### A target Debye temperature among crystals of two elements

Which of 10 crystals of two elements has a Debye temperature of 548 K, within 10 K? We calculate the Debye temperature for one candidate at a time, with WC in Quantum ESPRESSO 7.5.

Earlier work gives us the mean nearest-neighbour distance for all candidates. The table collects them.

```
candidate           mean nearest-neighbour distance (Å)
TiZn3 (Cu3Au type)                                2.724
TiPd3 (Cu3Au type)                                2.742
HgSe (zinc blende)                                2.662
ZrZn3 (Cu3Au type)                                2.829
Al3Rh (Cu3Au type)                                2.719
IrSi2 (fluorite)                                  2.464
PbSe (rock salt)                                  3.051
InN (rock salt)                                   2.325
TaC (rock salt)                                   2.225
CoSi2 (fluorite)                                  2.304
```

For crystals of two elements, earlier results link the two properties: when the mean nearest-neighbour distance is larger, the Debye temperature is mostly lower. We choose candidates with this in mind. PbSe goes first. It gives 207 K. Too low. IrSi2 has a smaller mean nearest-neighbour distance, 2.464 Å. Its result is 224 K. We need a higher value, so we move to a smaller mean nearest-neighbour distance. TaC has 2.225 Å and gives 581 K. The linear estimate gives a mean nearest-neighbour distance of about 2.247 Å. Of the crystals left, CoSi2 lies nearest, at 2.304 Å. We get 541 K. So this crystal is the one we want. The search ends.